## Data on LiNbO3 (R3c): biaxial strain in the (11-20) plane and the resulting in-plane stress

The in-plane stress of LiNbO3 (R3c) is to be brought to 6.87 GPa, within 0.70 GPa, by adjusting the biaxial strain in the (11-20) plane. Each setting is calculated with PBEsol using VASP 6.6.1. Calculations are available only at the following settings: -3, -1.5, +1.5 and +3 %.

The first setting tried is −1.5 %, and the value there is −3.95 GPa.

Because more stretching needs more tensile stress, a value that is too low points the search towards +1.5 %, where the result is 3.48 GPa.

A linear estimate based on the last two runs gives about +2.9 %. Taking the nearest available setting, +3 %, the result is 6.52 GPa.

As this falls within the tolerance, the search is complete.